The target is a minimum direct gap of 0.528 eV, within 0.050 eV. The candidates are 10 crystals that contain selenium. Each run uses LDA in GPAW 26.7.0 with local orbitals on one candidate. Before these calculations, all structures were relaxed with PBEsol.

The mean atomic mass is known for all candidates. The table lists it.

| candidate | mean atomic mass (u) |
|---|---|
| BeCd2HgSe4 (Pmm2) | 93.79 |
| ZnBeSe2 (P3m1) | 58.08 |
| ZnPbSe2 (P3m1) | 107.63 |
| ZnCdSeS (R3m) | 72.21 |
| MgAg2SiSe4 (I-4) | 73.00 |
| In2CdSe4 (P-42m) | 93.99 |
| MgPbSeS (R3m) | 85.63 |
| MgCdSeS (R3m) | 61.94 |
| Ge2PbTe2Se (P3m1) | 114.44 |
| BeCdSeS (R3m) | 58.11 |

The choice of candidates is guided by earlier results. For crystals that contain selenium, those with a higher mean atomic mass mostly have a smaller minimum direct gap.

Candidate 1 is MgPbSeS, with a minimum direct gap of 1.056 eV.

Too high a value calls for a higher mean atomic mass. The next candidate is ZnPbSe2, at 107.63 u. The result is 1.266 eV.

ZnPbSe2 does not follow the rule of thumb. Its result lies further from the target. Clearly the mean atomic mass is not the whole story, and the search continues. A result above the target was obtained, so Ge2PbTe2Se was selected, having a higher mean atomic mass of 114.44 u. The calculation gave 0.509 eV.

The target of 0.528 eV is reached within the tolerance. This crystal is the answer, found after three runs.